The question was which of 16 films with (001) faces that contain oxygen has an electron affinity of 2.87 eV, within 0.10 eV. We calculated the electron affinity for one candidate at a time with PBE in VASP.

Values of band gap for all candidates were available from earlier calculations:

```
candidate     crystal structure    film  band gap (eV)
TiWO4(001)                 P2/c   9.8 Å            0.5
SrMoO4(001)              I4_1/a   9.1 Å            3.7
KIO4(001)                I4_1/a  13.0 Å            2.4
YTaO4(001)               P2_1/c  11.3 Å            3.8
HfTiO4(001)                P2/c  10.3 Å            2.2
ScAlO3(001)                Pnma   7.5 Å            3.6
Mg2ZnO3(001)               Immm  18.2 Å            1.5
Y2HfO5(001)                Cmcm  10.9 Å            3.0
In2MoO6(001)           P4_2/mnm  19.3 Å            1.1
ScGaO3(001)                C2/m  17.6 Å            2.5
ScInO3(001)                C2/m   6.6 Å            2.5
SiO2(001)                rutile  16.2 Å            2.4
MgWO4(001)                 P2/c   7.5 Å            2.8
BaAgO2(001)                Cmcm   8.7 Å            0.9
FeSiO3(001)                C2/c   9.9 Å            0.2
GeSnO4(001)                P2/c   7.6 Å            0.8
```

The choice followed earlier results for films with (001) faces that contain oxygen, in which a larger band gap was mostly accompanied by a smaller electron affinity.

The search began with ScInO3(001). Its electron affinity was 3.94 eV.

The value was above the target. We moved to a larger band gap and took ScAlO3(001) (3.6 eV), which gave 2.84 eV.

It was within the tolerance, so this crystal was the one sought and the search stopped.